Which of 12 point defects in crystals that contain bromine has a change in volume per atom of 1.660 %, within 0.100 %? The change in volume per atom is calculated with PET-OMat-S+D3(BJ) in UPET for one candidate at a time.

From earlier calculations, the distances to the site's neighbours of the candidates are as follows.

| candidate | crystal structure | defect | mean distance to neighbours (Å) |
|---|---|---|---|
| MgCdI2Br2 | Pmm2 | Te-doped, cell of 24 atoms | 2.75 |
| Mg2IBr3 | P3m1 | 11.1% S | 2.40 |
| SbBr3 | R-3 | Sn-doped, cell of 32 atoms | 2.94 |
| La2Br3Cl3 | Pm | 16.7% Se | 3.34 |
| AuBr | P4_2/ncm | Pb-doped, −1.6% biaxial strain in the (001) plane, cell of 32 atoms | 2.95 |
| SiPBr | Ima2 | S-doped, cell of 30 atoms | 2.16 |
| Na2BrF | P4/mmm | Cl-doped, cell of 32 atoms | 2.65 |
| Mg4AsBr3Cl2 | P-62m | 12.5% Cu | 2.65 |
| BiBr3 | C2/m | Pb-doped, cell of 32 atoms | 3.02 |
| PdBr2 | C2/c | 4.17% Te | 2.52 |
| Al2Se2BrCl | Pmm2 | 12.5% Sb, −1.2% biaxial strain in the (001) plane | 2.69 |
| Ti2BrN2Cl | R3m | S-doped, cell of 24 atoms | 2.67 |

The choice of candidates rests on earlier results for point defects in crystals that contain bromine: in these, a larger distance to the site's neighbours usually comes with a larger change in volume per atom. First, S-doped SiPBr is calculated. Its change in volume per atom comes out as -1.614 %. This is too low, so a crystal with a larger distance to the site's neighbours comes next: Te-doped MgCdI2Br2, with a distance to the site's neighbours of 2.75 Å. It gives -1.014 %. The value falls short of the target, so the search moves to a larger distance to the site's neighbours, taking La2Br3Cl3 with 16.7% Se (3.34 Å). Its result is 1.878 %. This is too high, so a crystal with a smaller distance to the site's neighbours comes next: Pb-doped BiBr3, with a distance to the site's neighbours of 3.02 Å. It gives 1.671 %. The result agrees with 1.660 % within the tolerance, which identifies this crystal as the one sought.